The question is which of 8 crystals that contain molybdenum has a density of states near the Fermi level of 0.59 states/eV per atom, within 0.02 states/eV per atom. The density of states near the Fermi level is calculated for one candidate at a time with LAK in VASP.

Earlier calculations provide the mean nearest-neighbour distance for all candidates, listed here.

| candidate | structure | mean nearest-neighbour distance (Å) |
|---|---|---|
| TiTa2Mo3 | P4/mmm | 2.807 |
| Ba2CoMoO6 | Fm-3m | 2.154 |
| BaMoO3 | cubic perovskite | 2.218 |
| TaWMoAs3 | R3 | 2.586 |
| MoC | WC type | 2.211 |
| Ta2VMo3 | P4/mmm | 2.768 |
| TaMo3N4 | P-3m1 | 2.187 |
| NbWMo2 | F-43m | 2.799 |

For crystals that contain molybdenum, earlier results suggest that a larger mean nearest-neighbour distance mostly goes with a higher density of states near the Fermi level, and the choice of candidates follows this.

Ba2CoMoO6 is calculated first and gives 0.49 states/eV per atom. Too low, so I pick BaMoO3, whose mean nearest-neighbour distance is larger at 2.218 Å. Its result is 0.42 states/eV per atom. BaMoO3 does not follow the rule of thumb: its result moved away from the target. So mean nearest-neighbour distance is not the whole story. The search goes on. Since the value is too low, a larger mean nearest-neighbour distance is needed. TaWMoAs3 has 2.586 Å and gives 0.58 states/eV per atom. The search is complete after three runs, since this crystal is the one that was looked for.